# Which of the crystals that contain arsenic has the density we are after

The question was which of 8 crystals that contain arsenic has a density of 5.796 g/cm³, within 0.080 g/cm³. I calculated the density one candidate at a time with MACE-MPA-0+D3(BJ) in MACE 0.3.16.

Below is the mean atomic mass of each candidate, which was known beforehand.

| candidate | mean atomic mass (u) |
|---|---|
| GaInAs2 (P-4m2) | 83.6 |
| TiZnAs2S8 (C2) | 43.3 |
| Al3BiAs2 (Imm2) | 73.3 |
| Ga4Sb2AsP (Pm) | 78.5 |
| Al4AsP3 (P-43m) | 34.5 |
| As4Te4SeS (P2/m) | 92.1 |
| GaIn4As4P (Imm2) | 86.0 |
| GaIn2As3 (I-4m2) | 87.4 |

To choose, I relied on what earlier results show for crystals that contain arsenic: where the mean atomic mass is higher, the density is mostly higher too. Starting with Ga4Sb2AsP, I got a density of 5.234 g/cm³. With the result too low, GaIn2As3 came next because of its higher mean atomic mass (87.4 u). It gave 5.411 g/cm³. Since the result was too low, I moved to a crystal with a higher mean atomic mass, As4Te4SeS (92.1 u), and got 5.777 g/cm³. That puts it within the tolerance, so I stopped the search with this crystal.